Among 8 point defects in crystals that contain protactinium, one with a change in volume per atom of -1.8 %, within 0.1 %, is wanted. The calculations are done with PBEsol in the unnamed plane-wave code, candidate by candidate.

The table below collects the distance to the site's neighbours of the candidates, taken from earlier calculations.

| candidate | crystal structure | defect | mean distance to neighbours (Å) |
|---|---|---|---|
| Pa | fcc | Ta-doped, cell of 27 atoms | 3.1930 |
| PaIr3 | P4/mmm | Ag-doped, +2.4% biaxial strain in the (001) plane, cell of 32 atoms | 2.9048 |
| PaSO | half-Heusler | P-doped, cell of 24 atoms | 2.6003 |
| PaNa3F8 | I4/mmm | 12.5% O | 2.4479 |
| PaPt3 | P6_3/mmc | Hf-doped, cell of 24 atoms | 2.8768 |
| PaN | rock salt | Y-doped, cell of 54 atoms | 2.4447 |
| Pa3Sb4 | I-43d | 16.7% Zr | 3.0522 |
| PaInRu2 | I4/mmm | 12.5% Sn, −0.8% biaxial strain in the (001) plane | 2.8353 |

Earlier results for point defects in crystals that contain protactinium show that those with a larger distance to the site's neighbours mostly have a smaller change in volume per atom. We use this to guide the choice of the next candidate.

First, we calculate P-doped PaSO. The result is 0.4 %. Too high. The next choice is Pa3Sb4 with 16.7% Zr, with a larger distance to the site's neighbours of 3.0522 Å, and it yields -1.9 %. This crystal is the one we were looking for, so the search ends after two runs.